Finding the pressure that gives InAlN2 (P3m1) the wanted volume per atom

The question here is what pressure brings the volume per atom of InAlN2 (P3m1) to 11.8 Å³, to within 0.1 Å³. Calculations with PBE+D3(BJ) in GPAW answer it. Calculations were possible at 0, 5, 10, 15 and 20 GPa, and at no other settings.

First run at 15 GPa: 12.0 Å³. Pressure lowers the volume per atom. Given that the value is too high, 20 GPa is the sensible next setting, and it gives 11.7 Å³. Good enough. The search ends here, after two runs in total.